Aim: find the shear strain between [0001] and [1-100] at which the mean nearest-neighbour distance of Ta3NbNi8 (P3m1) reaches 2.4627 Å, within 0.0010 Å. Calculations with r2SCAN in VASP answer this. The choice of setting is limited to 0, +1.5, +3 and +4.5 %.

Start at 0 %. The run gives 2.4839 Å. The value from the first run is too high. That run used an extreme setting, so only one direction is left. We take +3 % next. The result is 2.4699 Å. From the last two runs, a straight line puts the target at about +4.5 %. At +4.5 %, the closest setting, the run gives 2.4632 Å. The result is close enough to the target. No further run is needed.